# Matching a target minimum direct gap within crystals of two elements

We search 12 crystals of two elements for a minimum direct gap of 3.8 eV, within 0.2 eV, with one rev-vdW-DF2 calculation in CP2K per candidate.

The mean atomic mass of each candidate is already known:

| candidate | structure | mean atomic mass (u) |
|---|---|---|
| MgH2 | rutile | 8.8 |
| NaCl | rock salt | 29.2 |
| CaCl2 | fluorite | 37.0 |
| Ge3N4 | P6_3/m | 39.1 |
| TiO2 | Fd-3m | 26.6 |
| GeTe | Pnma | 100.1 |
| ZrSe2 | CdI2 type | 83.1 |
| BaSe3 | P4/mbm | 93.6 |
| InSe | P6_3/mmc | 96.9 |
| CdBr2 | R-3m | 90.7 |
| GeO2 | I-42d | 34.9 |
| SiSe2 | C222_1 | 62.0 |

The choice uses the trend found earlier for crystals of two elements: a higher mean atomic mass mostly comes with a smaller minimum direct gap. We start with SiSe2, whose minimum direct gap comes out as 1.7 eV. A lower mean atomic mass should raise the result, so NaCl (29.2 u) is calculated next, giving 5.0 eV. The straight line through the last two results reaches the target near a mean atomic mass of 41.1 u. The nearest candidate left is Ge3N4 (39.1 u), with 1.8 eV. A linear estimate from the last two results places the target at a mean atomic mass of about 32.9 u. The closest remaining candidate is GeO2, at 34.9 u, which gives 3.8 eV. The search therefore ends here, with this crystal as the one sought.